Which pressure gives Zn3As2S2Cl8 (C2/m) a band gap of 2.339 eV, within 0.004 eV? Runs with PBEsol in Quantum ESPRESSO are used to find it. Runs are available only at 0, 1, 2 and 4 GPa.

The first run, at 1 GPa, gives 2.351 eV. This lies above the target. A single run cannot show the trend, so the next run is at 4 GPa. The result is 2.264 eV.

The target falls between the values at 1 GPa and 4 GPa. A run at 2 GPa gives 2.341 eV. The target of 2.339 eV is reached within the tolerance. The search ends here after three runs. Between the runs, interpolation gives about 2.05 GPa for exactly 2.339 eV.